At which biaxial strain in the (010) plane does the mean nearest-neighbour distance of ZnCdGeO4 (Imma) reach 1.9719 Å, within 0.0004 Å? Calculations with PBEsol in GPAW answer this. Only the settings 0, +0.5, +1 and +1.5 % are available for runs.

The result of the first run, at 0 %, is 1.9663 Å. Here the value is too low, and stretching a crystal usually moves its atoms apart. This points to +0.5 % as the next setting, which yields 1.9690 Å.

Drawing a straight line through the two latest points puts the target at roughly +1.04 %. At +1 %, the nearest available setting, the result is 1.9718 Å. This is within the tolerance of the target, so the search ends after three runs.

Below, the same runs are summarized in a single table, ordered as they were carried out.

```
strain (%)  mean nearest-neighbour distance (Å)
0                                        1.9663
0.5                                      1.9690
1                                        1.9718
```